## Target volume per atom of TiAlCoMo (Pmmm): determination of the biaxial strain in the (010) plane

At which biaxial strain in the (010) plane does the volume per atom of TiAlCoMo (Pmmm) reach 13.97 Å³, within 0.04 Å³? Calculations with PET-OMat-S in UPET answer this. The accessible settings are limited to -3, -1.5, 0, +1.5 and +3 %.

Starting at 0 % gives 14.05 Å³. The current value is too high. It is known that stretching a crystal usually gives it more volume, so the search moves to -1.5 % and obtains 13.83 Å³. Between the neighbouring settings -1.5 % and 0 %, the results pass the target 13.97 Å³ without either coming within the tolerance. Setting 0 % comes closest, with 14.05 Å³. By linear interpolation the target would be reached at about -0.5 %.